Ga2SeS2 (P-3m1): vary pressure until the lattice parameter a is 3.60 Å (tolerance 0.01 Å). Calculated with PBE+D3(BJ) using VASP. Runs are available only at 0, 1, 2 and 4 GPa.

First run at 2 GPa gives 3.64 Å. The result is too high, and pressure usually shortens the lattice parameters. That points to 4 GPa, which was run next and gives 3.60 Å. That meets the tolerance. No further runs needed.